Which of 12 crystals that contain silicon has a volume per atom of 11.5 Å³, within 0.5 Å³? We calculated the volume per atom with PBEsol in GPAW 26.7.0, one candidate at a time.

The table lists the mean atomic mass of each candidate, which was already known.

```json
[
  {"candidate": "CoPd2PtSi4", "structure": "Pm", "mean atomic mass (u)": 72.4},
  {"candidate": "PdPtSi", "structure": "P-62m", "mean atomic mass (u)": 109.9},
  {"candidate": "HfSi3C4", "structure": "P-4m2", "mean atomic mass (u)": 38.8},
  {"candidate": "ZrSiSnC", "structure": "Pmn2_1", "mean atomic mass (u)": 62.5},
  {"candidate": "Si3Sn", "structure": "R3m", "mean atomic mass (u)": 50.7},
  {"candidate": "Mg4SiGeO8", "structure": "P3m1", "mean atomic mass (u)": 23.3},
  {"candidate": "HfTiNb2Si8", "structure": "P2", "mean atomic mass (u)": 53.1},
  {"candidate": "HfV2SiC4", "structure": "P3m1", "mean atomic mass (u)": 44.6},
  {"candidate": "OsSi", "structure": "NiAs type", "mean atomic mass (u)": 109.2},
  {"candidate": "Cu2Si", "structure": "P4/nmm", "mean atomic mass (u)": 51.7},
  {"candidate": "Si7Sn5", "structure": "Cm", "mean atomic mass (u)": 65.8},
  {"candidate": "LaPd2Si", "structure": "R-3m", "mean atomic mass (u)": 95.0}
]
```

The choice of candidates followed a trend from earlier results for crystals that contain silicon. In these, the mean atomic mass and the volume per atom mostly rise together. For LaPd2Si, the first candidate, the volume per atom is 19.7 Å³. The result exceeds the target. HfV2SiC4, with its lower mean atomic mass of 44.6 u, gives 11.8 Å³. This crystal meets the target of 11.5 Å³, and the search ends.